The task is to find the strain along [001] under uniaxial stress that gives Si7Ge3Sn2 (Cm) a density of 3.917 g/cm³, to within 0.006 g/cm³. The density is calculated with r2SCAN in VASP. Only the settings -1.5, 0, +1.5 and +3 % can be computed.

Starting at 0 %, we obtain 3.956 g/cm³. The value so far is too high. It is known that stretching a crystal usually lowers its density. The next setting is therefore +3 %, on the side this points to. It gives 3.879 g/cm³. The last two runs define a straight line. It meets the target at roughly +1.5 %, so the next run is at +1.5 %. The value is 3.917 g/cm³. This meets the target of 3.917 g/cm³ within the tolerance. The search stops after three runs.